Search for the biaxial strain in the (001) plane that brings the mean nearest-neighbour distance of NbAl3 (I4/mmm) to 2.743 Å, within 0.003 Å. The values are calculated with PBEsol in Quantum ESPRESSO. Runs can be made only at 0, +0.75, +1.5 and +2.25 %. Settings in between cannot be run.

Start at 0 %. Result: 2.702 Å. Because stretching a crystal usually moves its atoms apart and the current value is too low, the next setting to try is +1.5 %. This yields 2.742 Å. The tolerance is met. The search stops here.